Finding the shear strain between [0001] and [1-100] that gives KNaNb2O6 (R3m) a chosen band gap

The aim here is to find the shear strain between [0001] and [1-100] at which the band gap of KNaNb2O6 (R3m) reaches 2.339 eV, to within 0.020 eV. This was done with calculations using PBE in GPAW. The calculations were limited to the settings 0, +1.2, +2.4 and +3.6 %. Any answer therefore refers to one of these values rather than to a point in between.

Starting at 0 % gives a value of 2.566 eV.

The first run used the setting at one end of the available range, and the value it gave was too high. This meant that only the settings on one side of it were left to try, so the next run used +2.4 %, which gave 2.344 eV. The result is within the tolerance of the target, so the search finished after two runs.